# Choice of share of Ge replaced by Si for a target entropy at 298 K of LiAlGe (half-Heusler)

The entropy at 298 K of LiAlGe (half-Heusler) should reach 24.11 J/(K·mol of atoms), within 0.20 J/(K·mol of atoms). The share of Ge replaced by Si needed for this is found by PET-OMAD-S calculations in UPET 0.3.1. The available settings are limited to 0, 25, 50, 75 and 100 %.

The first run, at 50 %, gives 22.92 J/(K·mol of atoms). Too low, and the direction is not yet known. A probe at 75 % gives 21.78 J/(K·mol of atoms).

A straight line through the two latest results meets the target near 24 %, so 25 % is run next. It gives 24.10 J/(K·mol of atoms). This lies within the tolerance, and the search is complete.